Selecting a crystal with a target Debye temperature from crystals of space group R-3m

The aim is to identify, among 12 crystals of space group R-3m, one with a Debye temperature of 167.1 K within 10.0 K, and to this end the candidates are calculated one at a time with PET-OMat-S in UPET. The volume per atom of each candidate, known from earlier calculations, is listed in the following table.

\begin{tabular}{lr}
\hline
candidate & volume per atom (Å³) \\
\hline
CoNiGe4 & 15.27 \\
ZrHf4N5 & 11.75 \\
LaY & 34.47 \\
Al4Te3 & 24.79 \\
Ni2PdPt & 13.37 \\
Be2AlGaIr4 & 12.59 \\
AlCoAg2 & 15.62 \\
K4CdAs2 & 39.56 \\
GaFe6Si & 11.36 \\
LaCo2Si & 17.44 \\
Li5Zr2 & 19.33 \\
Ga4As3 & 19.99 \\
\hline
\end{tabular}

Previous results for crystals of space group R-3m suggest an opposing trend: where the volume per atom is larger, the Debye temperature is mostly lower, and the search draws on this.

1. For the first candidate, Ni2PdPt, the result is 352.1 K.
2. Since this is too high, a crystal with a larger volume per atom is taken next: Al4Te3, with a volume per atom of 24.79 Å³, which gives 263.9 K.
3. A linear estimate based on the last two results suggests a volume per atom of about 37.32 Å³. Of the remaining crystals, K4CdAs2 (39.56 Å³) lies nearest to this, and its result is 163.6 K.

This crystal is therefore the one that was sought, and the search ends here.